**Search over biaxial strain in the (010) plane for a target density in CuSbSe2 (Pnma)**

To find the biaxial strain in the (010) plane at which the density of CuSbSe2 (Pnma) comes to 5.615 g/cm³ within 0.020 g/cm³, we ran PBE calculations in VASP 6.6.1. Runs were only possible at -2.4, -1.2, 0, +1.2 and +2.4 %.

We started at 0 %, which gave 5.799 g/cm³. Because stretching a crystal usually lowers its density and the last result was too high, the next setting followed directly: +2.4 %. Its run gave 5.605 g/cm³. This was close enough to 5.615 g/cm³, which ended the search after two runs. An interpolation between the runs gave about +2.28 % as the setting for exactly 5.615 g/cm³.